# Sn (diamond): finding the biaxial strain in the (111) plane that gives the wanted mean nearest-neighbour distance

To find the biaxial strain in the (111) plane at which the mean nearest-neighbour distance of Sn (diamond) comes to 2.834 Å, give or take 0.001 Å, I did a series of PET-MAD-S 1.6 runs in UPET 0.3.1. The only settings available for runs are -1, 0, +1 and +2 %.

I began with 0 % and got 2.850 Å.

The result so far is too high. Since stretching a crystal usually moves its atoms apart, I moved to -1 %, which gives 2.834 Å. That is within the tolerance, so the search ends here.